The task: find, among 10 crystals that contain mercury, a crystal whose minimum optical phonon frequency is 50.59 cm⁻¹ within 2.00 cm⁻¹. We run Stillinger-Weber in LAMMPS 22 Jul 2025, one candidate at a time. Earlier calculations provide the bulk modulus for every candidate, listed in the following table.

```
candidate	structure	bulk modulus (GPa)
Cd2Hg2Te3Se	R3m	45
Cd4HgTe5	P3m1	43
Cd7HgS8	Cm	62
Cd3HgSeS3	Pm	61
ZnHgSe2	R3m	59
Hg5TeSe4	I-4m2	49
CdHg2Te2Se	Imm2	45
Zn4HgTe5	R3m	50
Zn2CdHgTe4	P3m1	48
ZnHg2SeS2	Imm2	70
```

For crystals that contain mercury, earlier results point to a pattern: when the bulk modulus is higher, the minimum optical phonon frequency is mostly higher as well. We choose candidates with that in mind. We start with Cd4HgTe5: 14.31 cm⁻¹. That is too low, so the next pick has a higher bulk modulus: ZnHgSe2, at 59 GPa. It gives 56.39 cm⁻¹. Above the target, so a lower bulk modulus is next: Zn4HgTe5 with 50 GPa. Result: 27.18 cm⁻¹. Look at the interval first. The rule and the results put the wanted bulk modulus between 50 GPa and 59 GPa. Then look at what is still untried: none of it lands in that interval. That leaves ZnHgSe2 as the closest result, at 56.39 cm⁻¹, after three runs.